## The strain along [0001] under uniaxial stress at which MoSe2 (P6_3/mmc) attains a prescribed volume per atom

This section seeks the strain along [0001] under uniaxial stress for which MoSe2 (P6_3/mmc) attains a volume per atom of 20.10 Å³, allowing a deviation of 0.03 Å³. The volume per atom is calculated with PBE+D3(BJ) using VASP. Runs were possible at -1, 0, +1 and +2 % only, and the discussion below is confined to these settings.

The first calculation, at 0 %, gives 19.74 Å³.

At +2 %, the calculation gives 20.09 Å³. This setting was selected because the preceding value was too low and because stretching a crystal usually gives it more volume. As this value is within the tolerance of the target, the search is concluded, having required two runs in total.